Dependence of the mean nearest-neighbour distance of WMo3N4 (C2/m) on biaxial strain in the (001) plane

The target is a mean nearest-neighbour distance of 2.144 Å for WMo3N4 (C2/m), within 0.001 Å. The corresponding biaxial strain in the (001) plane is located by a sequence of PET-OMAD-S calculations in UPET 0.3.1. Only the settings -0.75, 0, +0.75 and +1.5 % are accessible to the calculations.

Starting at 0 %, the calculation returns 2.152 Å. The current value is too high. It is known that stretching a crystal usually moves its atoms apart. The search therefore moves to -0.75 %, which yields 2.144 Å. With this result inside the tolerance, the search ends.